## Search among crystals that contain selenium for a target density

Among 9 crystals that contain selenium, a crystal is sought whose density is 5.31 g/cm³, within 0.09 g/cm³. Each candidate is calculated in turn with PBEsol+D3(BJ), using VASP. Each candidate's mean atomic mass is known beforehand and given in the table.

```
candidate         mean atomic mass (u)
InSe (P6_3/mmc)                  96.90
Cd5TeSe4 (I-4m2)                100.55
BiSbTe2Se (C2/m)                132.98
ZnCd3Se4 (P-43m)                 89.81
AlAgSe2 (R3m)                    73.20
Hg5TeSe4 (I-4m2)                144.64
GaSe (P6_3/mmc)                  74.35
InCuSeS (Pmm2)                   72.35
ZnCu2SnSe3S (Cm)                 72.52
```

For crystals that contain selenium, previous results indicate that the density is mostly higher where the mean atomic mass is higher. Candidates are chosen accordingly.

1. The search begins with InSe. Its density is calculated as 5.82 g/cm³.
2. The value lies above the target. The next candidate has a lower mean atomic mass: ZnCd3Se4, at 89.81 u, which gives 5.77 g/cm³.
3. The result exceeds the target, so the search turns to a lower mean atomic mass. With GaSe, whose mean atomic mass is 74.35 u, the value is 5.35 g/cm³.

This matches the target of 5.31 g/cm³ within the tolerance, so the search is complete.